## Density of Nb3Co8Mo (P-4m2) as a function of pressure

The question addressed here is at which pressure the density of Nb3Co8Mo (P-4m2) comes to 9.438 g/cm³, allowing a deviation of 0.020 g/cm³. Calculations with PBE, run in the unnamed code, are used to answer it. Runs can be carried out at 0, 3, 6 and 12 GPa and at no other settings.

The initial run is made at 0 GPa and gives 9.313 g/cm³.

The value so far was too low, and since pressure raises the density, the search moved to 3 GPa, which gave 9.438 g/cm³. This meets the target of 9.438 g/cm³ within the tolerance, and the search stopped after two runs in total.